### Elastic constant C13 among crystals that contain nickel

Here the candidates are 15 crystals that contain nickel, and the target is an elastic constant C13 of 87.20 GPa within 5.00 GPa. We compute it with PBEsol in VASP 6.6.1 for one crystal at a time.

Earlier calculations give the volume per atom of each candidate, as listed in the table below.

```
candidate,volume per atom (Å³)
K2NiO2 (I4/mmm),19.395
CoNiPd (P3m1),11.996
TaNi3 (I4/mmm),11.899
NiPd (P4/nmm),12.559
CaNi2Si2 (I4/mmm),14.924
TaNiSi4 (R-3m),14.641
Zr2NiPd (P4/mmm),16.975
AlGaNiPd (P4mm),12.985
Al2GaNi2 (P3m1),13.425
AlNiAg (I4mm),13.555
NiPd (P4/mmm),12.601
CaNi2P2 (I4/mmm),13.831
Ni3Pb2Se2 (R-3m),18.222
Mn2GaNiN (P4/mmm),10.539
In2NiCu2Au (P3m1),15.071
```

Earlier results for crystals that contain nickel show that those with a larger volume per atom mostly have a lower elastic constant C13. We use this to decide which candidate to try next.

We start with AlGaNiPd and obtain 157.23 GPa. The value exceeds the target. Next is In2NiCu2Au, with a larger volume per atom, namely 15.071 Å³. The calculation gives 80.10 GPa. The linear estimate through the last two points is a volume per atom of about 14.879 Å³. We calculate CaNi2Si2, whose volume per atom of 14.924 Å³ is closest, and get 87.63 GPa. The search ends here, since this is the crystal we wanted.